We look for a band gap of 1.416 eV, to within 0.100 eV, among 12 crystals that contain aluminium, calculating the candidates one by one with PBE+D3 in ABINIT 10.8.3. We took the crystal structures as relaxed beforehand with PBEsol.

Each candidate comes with a known mean atomic mass, as listed below.

```
candidate           mean atomic mass (u)
AlP (wurtzite)                     28.98
Al5SbAs4 (R3m)                     55.64
AlIn3P4 (P-43m)                    61.92
AlInP2 (Pmc2_1)                    50.94
InAlN2 (Pmc2_1)                    42.45
GaAlN2 (P-4m2)                     31.18
AlN (zinc blende)                  20.49
InAlSb2 (Pmc2_1)                   96.33
AlP (zinc blende)                  28.98
K2Al2Sb2O7 (P-3m1)                 37.51
AlGaO3 (R3m)                       28.94
Al3AsP2 (Imm2)                     36.30
```

Earlier results for crystals that contain aluminium show that those with a higher mean atomic mass mostly have a smaller band gap, and we use this to guide the choice. For the first candidate, K2Al2Sb2O7, the calculation gives 3.459 eV. The value is too high. InAlSb2 has a higher mean atomic mass, namely 96.33 u, so it comes next, giving 0.562 eV. Since this falls short, the next candidate should have a lower mean atomic mass. We take AlIn3P4, with 61.92 u, and get 1.265 eV. A straight line through the last two results puts the target at a mean atomic mass of about 54.53 u. Of the candidates left, Al5SbAs4 comes nearest (55.64 u), and it gives 0.620 eV. With Al5SbAs4, the result went away from the target, contrary to the rule of thumb. Clearly the mean atomic mass is not the whole story, but we continue. To bring the result up, we choose InAlN2, whose mean atomic mass is lower at 42.45 u. The calculation gives 1.433 eV. With this result inside the tolerance, the search has found its crystal after five runs.